Here is our question. Which of 15 crystals of space group P-3m1 that contain oxygen has a density of 4.25 g/cm³, within 0.20 g/cm³? We calculate the density for one candidate at a time, using PBE in the unnamed code. Each candidate has a known mean atomic mass. The following table lists them.

| candidate | mean atomic mass (u) |
|---|---|
| Si2PbO3 | 52 |
| W2B2O | 81 |
| Ga2Ge2O3 | 48 |
| Cu2BO3 | 31 |
| Li2NiO2 | 21 |
| La2HfO2 | 98 |
| GaO5 | 25 |
| Zn7O | 59 |
| Sn3O2 | 78 |
| Zn2Ga2O3 | 45 |
| Sr2TlO2 | 82 |
| Mg2Ti2O3 | 27 |
| ZnBe2Te2O | 59 |
| Ce2HfO6 | 62 |
| In2O | 82 |

We can use earlier results for crystals of space group P-3m1 that contain oxygen. In these, a higher mean atomic mass usually comes with a higher density. So the mean atomic mass helps us choose. Our first choice is Ce2HfO6. For it we obtain 8.04 g/cm³. This result is too high. So we pick a crystal with a lower mean atomic mass. We choose GaO5, whose mean atomic mass is 25 u. It gives 2.98 g/cm³. By a straight line through the last two points, the target lies near 34 u in mean atomic mass. Cu2BO3 (31 u) is nearest and gives 6.25 g/cm³. A linear estimate from the last two results places the target near a mean atomic mass of 27 u. The closest remaining candidate is Mg2Ti2O3, at 27 u, giving 4.17 g/cm³. Here we have found the crystal we were looking for. No more candidates need checking.